## Searching crystals that contain scandium for a target effective hole mass

We look among 12 crystals that contain scandium for one with an effective hole mass of 0.38 mₑ, to within 0.03 mₑ. Each candidate is calculated separately with PBE in VASP 6.6.1.

From earlier calculations, the band gap of each candidate is already known:

```
candidate           band gap (eV)
YScAlN3 (Imm2)               0.59
Cs2KScH6 (Fm-3m)             2.84
ScGaIn2N4 (P3m1)             0.82
ScAl2N3 (Cc)                 2.94
CaSc2HfO6 (R32)              2.90
LuScAl2O6 (P4/mmm)           1.81
ScTaSn2O6 (Amm2)             2.34
Y4Sc2AlInN8 (P1)             0.97
LaSc2AlO6 (P3m1)             3.04
YScIn2N4 (Fmmm)              1.17
Sc5InN6 (Cm)                 1.13
YScAl4N6 (Pm)                1.46
```

Earlier results for crystals that contain scandium show that those with a larger band gap mostly have a larger effective hole mass. We use this to guide the choice of the next candidate.

Starting with Cs2KScH6, we obtain 1.17 mₑ. That is above the target, so the next candidate should have a smaller band gap: YScAlN3, whose band gap is 0.59 eV. It gives 0.39 mₑ. Done after two runs: YScAlN3 comes out at 0.39 mₑ, within tolerance.